The aim is to find the share of Ga replaced by In at which the density of Ga4SbAs2P (Pm) equals 5.20 g/cm³ to within 0.01 g/cm³. I use MACE-MPA-0 calculations carried out with MACE 0.3.16. For this question I was limited to 0, 25, 50, 75 and 100 %.

The initial run at 75 % gives a value of 5.16 g/cm³.

Since the result is too low and one run does not indicate the direction, I add a run at 25 %, which gives 5.00 g/cm³.

The change moved away from the target. I therefore try 100 %, on the opposite side, and obtain 5.20 g/cm³.

This matches the target of 5.20 g/cm³ within the tolerance, so I stopped the search after three runs.